**Adjusting biaxial strain in the (001) plane to reach a target volume per atom for Ni5PtSi3 (Amm2)**

Using GPAW with PBEsol, we determined which biaxial strain in the (001) plane brings the volume per atom of Ni5PtSi3 (Amm2) to 11.765 Å³, allowing a deviation of 0.020 Å³. Runs are available at -2.4, -1.2, 0, +1.2 and +2.4 % and at no other settings.

A calculation at 0 % gives a value of 11.531 Å³. Because stretching a crystal usually gives it more volume, a result that is too low points towards +1.2 %. The calculation at that setting gives 11.644 Å³. A linear estimate based on the last two points places the target near +2.5 %. We therefore ran at +2.4 %, the closest setting available, and obtained 11.769 Å³. With the target of 11.765 Å³ now matched within the tolerance, the search ends after three runs.